We look for the thickness of a film with (10-11) faces that brings the mean nearest-neighbour distance of Te (P3_121) to 2.72 Å (tolerance 0.01 Å), calculating with PBE in VASP 6.6.1. The calculations can be run at 5.3, 8.4, 11.6 and 14.8 Å and at no other settings.

At 11.6 Å, the calculation gives 2.79 Å. Too high, but one run alone gives no direction. A second run at 14.8 Å gives 2.80 Å. This step increased the distance to the target, so we try 5.3 Å instead and get 2.73 Å. This meets the target of 2.72 Å within tolerance, and the search ends after three runs in total.